Target: a minimum direct gap of 3.64 eV for In5Cl9 (R-3c), with a tolerance of 0.03 eV. We vary the pressure and calculate each case with HSE06@PBE in GPAW. The atoms sit where a prior PBEsol relaxation put them. Only 0, 1.5, 3 and 6 GPa are possible settings for a run here.

The first run, at 3 GPa, gives 3.29 eV. The value falls short, but one run gives no direction. At 1.5 GPa we get 3.50 eV. From the last two runs, a straight line gives about 0.5 GPa. Closest available is 0 GPa, which gives 3.64 eV. That lands within the tolerance around the target 3.64 eV, and we stop.